For NaAu2 (cubic Laves), which pressure brings the change in volume per atom to -5.6 %, within 0.4 %? We calculate it with PBEsol, using Quantum ESPRESSO. The settings we can actually compute are 2.5, 5, 7.5 and 10 GPa, and no others.

The first run, at 7.5 GPa, gives -6.7 %.

The value falls short, but one run gives no direction. At 5 GPa we get -4.8 %.

5 GPa and 7.5 GPa are neighbouring settings, and the target of -5.6 % lies between their results. Neither result is within the tolerance, though. The closer one is 5 GPa, at -4.8 %. A straight line between the two results reaches -5.6 % at about 6.1 GPa.